The search concerned 12 crystals of three elements. A formation energy of -1.20 eV/atom, with a tolerance of 0.10 eV/atom, was to be found, and the candidates were calculated one at a time at the PBEsol level with SIESTA.

For each candidate, the mean nearest-neighbour distance was determined in earlier calculations. These values are listed in the following table.

```json
[
  {"candidate": "AlAgO2 (P6_3/mmc)", "mean nearest-neighbour distance (Å)": 1.9700},
  {"candidate": "HfV3O8 (C2/m)", "mean nearest-neighbour distance (Å)": 1.9223},
  {"candidate": "InAu4Sb (R3)", "mean nearest-neighbour distance (Å)": 2.8466},
  {"candidate": "Si3Ge4Sn3 (Cm)", "mean nearest-neighbour distance (Å)": 2.5094},
  {"candidate": "GaAlN2 (Pmc2_1)", "mean nearest-neighbour distance (Å)": 1.9096},
  {"candidate": "Ge3Sn4C3 (Imm2)", "mean nearest-neighbour distance (Å)": 2.2230},
  {"candidate": "Y2AuO4 (I4/mmm)", "mean nearest-neighbour distance (Å)": 2.1747},
  {"candidate": "ZnSiBi2 (P3m1)", "mean nearest-neighbour distance (Å)": 2.6943},
  {"candidate": "GaIn2Sb3 (P-3m1)", "mean nearest-neighbour distance (Å)": 2.9462},
  {"candidate": "CaWO3 (cubic perovskite)", "mean nearest-neighbour distance (Å)": 2.1331},
  {"candidate": "Cr3CN2 (Immm)", "mean nearest-neighbour distance (Å)": 1.9970},
  {"candidate": "Pt6WMo2 (C2/m)", "mean nearest-neighbour distance (Å)": 2.7173}
]
```

For crystals of three elements, it was found earlier that the formation energy is mostly higher where the mean nearest-neighbour distance is larger. This trend is used in selecting candidates.

The first candidate was Ge3Sn4C3, for which a formation energy of 0.68 eV/atom was obtained.

The value exceeds the target. Accordingly, GaAlN2, whose mean nearest-neighbour distance is smaller at 1.9096 Å, was calculated next and yielded -1.19 eV/atom.

The target of -1.20 eV/atom is thus met within the tolerance, and the search is concluded after two runs.